For MgHgS2 (R3m), we want a mean nearest-neighbour distance of 2.519 Å (within 0.002 Å) and ask which biaxial strain in the (0001) plane gives it. Calculations with vdW-DF-cx in SIESTA were used to find out. Only the settings -3, -1.5, 0, +1.5 and +3 % were possible for the runs.

The run at 0 % comes out at 2.496 Å. Since stretching a crystal usually moves its atoms apart and our value was too low, it made sense to try +3 % next. That run gave 2.518 Å. We stopped here, since this result is within the tolerance. In total the search took two runs.